# Crystals of space group P3m1: selection by longitudinal speed of sound

One of 11 crystals of space group P3m1 is to be found whose longitudinal speed of sound is 4.574 km/s, to within 0.100 km/s. MACE-MPA-0 calculations in MACE treat one candidate at a time. From earlier calculations, the candidates have the following volumes per atom:

| candidate | volume per atom (Å³) |
|---|---|
| GeSn2C | 22.210 |
| Mg4TeSe2S | 27.869 |
| ZrHf2Nb3N6 | 11.417 |
| Cd3TeSeS | 30.962 |
| AlGaInAs3 | 25.583 |
| LuScAl2O6 | 12.061 |
| Al2Ga6As7N | 22.090 |
| Zn3TeSeS | 24.485 |
| ZrHfSnO6 | 11.157 |
| Ga2InBSb4 | 28.331 |
| Hg3TeSeS | 31.805 |

Guide: among crystals of space group P3m1, earlier results link a larger volume per atom with a lower longitudinal speed of sound in most cases.

First candidate: LuScAl2O6, with 5.286 km/s. The result is above the target. A larger volume per atom is needed, so Al2Ga6As7N (22.090 Å³) comes next and gives 4.823 km/s. Linear estimate from the last two results: volume per atom about 27.484 Å³. The nearest remaining candidate, Mg4TeSe2S at 27.869 Å³, gives 4.649 km/s. The search is over: this is the crystal sought. Total: three runs.